Using PBEsol in the unnamed plane-wave code, the c-axis phonon-limited resistivity at 300 K was computed candidate by candidate to find, among 13 crystals of three elements, one at 11 μΩ cm within 1 μΩ cm.

Earlier calculations had provided the Drude plasma energy for every candidate, as summarised in the following table.

```
candidate,structure,Drude plasma energy (eV)
BaGa3Cu,I4mm,5.38
Hf2BC,R-3m,5.66
Ta3MoC2,P3m1,4.18
PtRhIr2,P4mm,7.79
CaZn3Ga,I4mm,6.74
NiAgSn2,P-3m1,6.44
ZrRu2Si2,I4/mmm,4.96
Nb2GaC,R3m,4.59
TaNiGe,P6_3mc,2.72
CdAg2Au,P-3m1,7.84
LaCd2Ge2,P-3m1,4.67
TaSiGe,P4/nmm,5.52
Cu3AgPt2,P3m1,6.95
```

Previous results on crystals of three elements showed the Drude plasma energy and the c-axis phonon-limited resistivity at 300 K mostly moving in opposite directions, those with a higher Drude plasma energy having a lower c-axis phonon-limited resistivity at 300 K. This guided the search.

The calculation for Cu3AgPt2, the first candidate, yielded 4 μΩ cm.

As the result was too low, NiAgSn2 followed, with a lower Drude plasma energy of 6.44 eV. It gave 18 μΩ cm.

Drawing a straight line through the last two results gave an estimated Drude plasma energy of about 6.70 eV. The closest remaining candidate was CaZn3Ga, with 6.74 eV, which gave 11 μΩ cm.

This value fell within the tolerance, so the crystal was accepted and the search was concluded.